Calculations with PET-OMAD-S in UPET are used to locate the strain along [001] under uniaxial stress at which NbWMo5 (Fmm2) has a uniaxial stress of -1.869 GPa, within 0.400 GPa. Calculations are available only at -1.6, -0.8, +0.8 and +1.6 %.

At +1.6 %, the starting point, the value is 3.507 GPa.

It is known that more stretching needs more tensile stress. Given a result that is too high, the search continued with -0.8 %, which gave -1.719 GPa. With this result inside the tolerance, the search is complete.